At what biaxial strain in the (001) plane does the volume per atom of KTaO3 (cubic perovskite) reach 12.8 Å³, within 0.1 Å³? To be settled by r2SCAN calculations in VASP. Only -3, -2, -1 and 0 % can be run, and nothing else is available.

First run at -2 %: 12.3 Å³. -1 % next, because the value is too low and stretching a crystal usually gives it more volume. Result: 12.6 Å³. Drawing a straight line through the last two points puts the target near -0.3 %. The closest setting on offer is 0 %. Result: 12.8 Å³. This is close enough to 12.8 Å³, so the search ends here, after three runs.